### Minimum optical phonon frequency of NbMo2 (CdI2 type) versus biaxial strain in the (0001) plane: search for a target value

The aim is to find the biaxial strain in the (0001) plane at which the minimum optical phonon frequency of NbMo2 (CdI2 type) reaches 175.22 cm⁻¹, within 1.00 cm⁻¹. Calculations with PET-OMAD-S in UPET 0.3.1 are used. Calculations are available only at 0, +1.2, +2.4 and +3.6 %.

The first run, at 0 %, gives 189.37 cm⁻¹. With the value of the first run too high at the extreme setting, the search can proceed in one direction only. It continues with +1.2 %, giving 181.81 cm⁻¹. By linear estimate from the last two runs, the target lies at about +2.2 %. The run at +2.4 %, the nearest setting available, gives 174.82 cm⁻¹. The result meets the target of 175.22 cm⁻¹ within tolerance, so the search stops here, after three runs.